**Target mean nearest-neighbour distance of Si3SnO8 (P2/m): scan over shear strain between [010] and [100]**

The question was at which shear strain between [010] and [100] the mean nearest-neighbour distance of Si3SnO8 (P2/m) would come to 1.815 Å, with a tolerance of 0.001 Å. Calculations with CHGNet 0.3.0 in the chgnet package were used to answer it. Runs could be carried out only at 0, +1.8, +3.6 and +5.4 %.

A first run was made at 0 %. It gave 1.825 Å.

The first result, obtained at the end of the available range, was too high. Only one direction was left to search, and +3.6 % was tried next. It gave 1.815 Å. The value fell within the tolerance around the target of 1.815 Å, which ended the search.